Search among crystals of space group P-3m1 that contain lead for a target Young's modulus

Which of 17 crystals of space group P-3m1 that contain lead has a Young's modulus of 53.73 GPa, within 2.00 GPa? Candidates are run in turn with PET-OMAD-S in UPET 0.3.1.

The candidates and their formation energies, as obtained in earlier calculations, are listed here.

| candidate | formation energy (eV/atom) |
|---|---|
| Zn2PbSe2S | -0.448 |
| ZnPb2Te2S | -0.352 |
| CaPb2Bi2 | -0.243 |
| Pb3Te2S | -0.416 |
| CdPb2Te3 | -0.335 |
| SnPb2S3 | -0.521 |
| BaPb2As2 | -0.411 |
| Ge2Pb | 0.204 |
| Zn2PbN2 | 0.258 |
| MgPb2SeS2 | -0.803 |
| CdPb2SeS2 | -0.527 |
| GePb2Se3 | -0.417 |
| SnPb2Te2S | -0.393 |
| ZnPb2Te3 | -0.282 |
| CdPb2Te2S | -0.389 |
| Mg2PbSe2S | -1.039 |
| Cd5PbSe6 | -0.478 |

For crystals of space group P-3m1 that contain lead, earlier results link a higher formation energy to a mostly lower Young's modulus. The next candidate is chosen on that basis. Starting with Mg2PbSe2S, the calculated Young's modulus is 87.72 GPa. Too high. Moving to a higher formation energy, CdPb2SeS2 (-0.527 eV/atom) is calculated and yields 60.79 GPa. Linear estimate from the last two points: formation energy about -0.393 eV/atom. The closest remaining candidate is SnPb2Te2S, at -0.393 eV/atom, which yields 57.91 GPa. The last two results, joined by a straight line, point to a formation energy of roughly -0.199 eV/atom. Next: CaPb2Bi2 (-0.243 eV/atom), result 15.38 GPa. A straight line through the two latest points meets the target near a formation energy of -0.378 eV/atom, so CdPb2Te2S (-0.389 eV/atom) is chosen. Result: 53.07 GPa. The value agrees with 53.73 GPa within tolerance, which identifies this crystal as the one being searched for.